# Finding a crystal with a wanted effective hole mass among crystals that contain phosphorus

The question is which of 9 crystals that contain phosphorus has an effective hole mass of 0.261 mₑ, within 0.010 mₑ. We calculate the effective hole mass with LDA in SIESTA 5.4.2, one candidate at a time. We did not relax the structures with the same method. They had been relaxed with r2SCAN before these calculations. Earlier calculations already give the band gap for every candidate. These values are collected here.

```
candidate           band gap (eV)
Al2In6AsP7 (P3m1)             0.9
Ga4In4As3P5 (Amm2)            0.4
Ba2Sr2P2O (I4/mmm)            0.6
AlGaInP3 (P6_3mc)             0.9
Ga6As5P (P3m1)                0.5
Si2PN3 (P2_1)                 2.0
Al2B3P2N3 (Cm)                0.8
Al4GaP4N (Imm2)               0.5
AlGa6As5P2 (R3m)              0.7
```

For crystals that contain phosphorus, previous results suggest that the band gap and the effective hole mass tend to rise together: a larger band gap mostly means a larger effective hole mass. The search makes use of this.

1. For the first candidate, Al2B3P2N3, the result is 0.449 mₑ.
2. Too high. We therefore moved to a smaller band gap and took Ga4In4As3P5, with 0.4 eV. It yields 0.084 mₑ.
3. From a linear estimate through the last two points, the target corresponds to a band gap near 0.6 eV. The closest candidate left is Ba2Sr2P2O, at 0.6 eV, which yields 0.266 mₑ.

This crystal meets the target within the tolerance, so no further candidates were needed after three runs.